Which of 11 crystals that contain tellurium has a minimum direct gap of 1.8 eV, within 0.1 eV? Calculations with PBEsol in VASP 6.6.1, one candidate at a time, can find out.

Each candidate's formation energy has been calculated before, and the values are listed below.

| candidate | formation energy (eV/atom) |
|---|---|
| Bi2TeCl2O (P-4m2) | -0.4329 |
| Ge5Te4Se (R3m) | 0.0541 |
| RuTe2 (Pnnm) | -0.3532 |
| PbTe2O5 (P2_1/c) | -1.1214 |
| Mg2Hg3Te5 (Imm2) | -0.4027 |
| Be7HgTe2Se6 (Amm2) | -0.5734 |
| Pb5TeSe4 (I-4m2) | -0.2386 |
| Cs2Te (P6_3/mmc) | -1.0057 |
| Mg4Cd4Te7Se (P3m1) | -0.6209 |
| CuTe2I (P2_1/c) | -0.1705 |
| BaZnTeSe (R3m) | -0.9284 |

Among crystals that contain tellurium, a higher formation energy has mostly gone together with a smaller minimum direct gap in earlier results, and that pattern guides the search.

Starting with Ge5Te4Se, the calculation gives 0.9 eV.

To bring the value up, a crystal with a lower formation energy is chosen: Bi2TeCl2O, at -0.4329 eV/atom. It gives 0.8 eV.

The rule of thumb fails for Bi2TeCl2O, whose result moves away from the target. Something besides formation energy matters, so more candidates follow. Since the value is below the target, Cs2Te follows, its formation energy of -1.0057 eV/atom being lower. It returns 1.7 eV.

That matches the target of 1.8 eV, so this crystal is the one sought.